**Adjustment of pressure for a prescribed volume per atom of AlRu (CsCl type)**

The pressure at which the volume per atom of AlRu (CsCl type) comes to 12.954 Å³, within 0.030 Å³, is sought. Calculations were performed with r2SCAN in the unnamed plane-wave code. No settings other than 0, 2.5, 5 and 10 GPa were considered in the calculations.

A first run is made at 0 GPa. It gives 13.253 Å³.

The next run used 5 GPa, which gave 12.970 Å³. This setting was chosen on the side indicated by physics, since pressure lowers the volume per atom and the preceding value was too high. The target 12.954 Å³ is thereby reached within the tolerance, and no further runs were made.